**Search for the biaxial strain in the (0001) plane that gives Si3Ge3N8 (P-6) the wanted minimum direct gap**

Using VASP 6.6.1 with PBE, a series of runs for Si3Ge3N8 (P-6) was made to locate the biaxial strain in the (0001) plane that gives a minimum direct gap of 2.63 eV to within 0.03 eV. Only the settings -1.5, -0.75, 0, +0.75 and +1.5 % were accessible in the calculations.

The search begins at 0 %, where the result is 3.01 eV. With the result too high and no direction yet known, a second calculation at −1.5 % gives 3.27 eV. A straight line through the last two runs reaches the target at about +2.19 %. The nearest available setting is +1.5 %, which gives 2.64 eV. This lies within the tolerance, so the search ends here.